Matching an effective hole mass specification within crystals of two elements

Using FLEUR with PBEsol, 13 crystals of two elements are screened one at a time for an effective hole mass of 0.532 mₑ, within 0.030 mₑ. The crystal structures had been relaxed with r2SCAN before these calculations. The table below lists the minimum direct gap of each candidate, taken from earlier calculations.

| candidate | structure | minimum direct gap (eV) |
|---|---|---|
| CaO | rock salt | 3.931 |
| PtS | P4_2/mmc | 0.421 |
| Y2O3 | P-3m1 | 4.392 |
| GaAs | zinc blende | 0.398 |
| GaP | wurtzite | 1.280 |
| BN | zinc blende | 8.770 |
| CdTe | zinc blende | 0.554 |
| GeTe | R3m | 0.729 |
| SiC | zinc blende | 4.456 |
| Na3Sb | P6_3/mmc | 0.405 |
| AgCl | rock salt | 2.853 |
| SiSn | zinc blende | 0.554 |
| ZnO | P4_2/mnm | 0.717 |

As earlier results for crystals of two elements show, a larger minimum direct gap usually means a larger effective hole mass. Candidates are chosen with this in mind.

1. The first candidate is SiC, and its effective hole mass comes out as 0.492 mₑ.
2. With the result too low, the search moves to BN, whose minimum direct gap is 8.770 eV, a larger value. It yields 0.518 mₑ.

This is the crystal the search was looking for, so it ends here.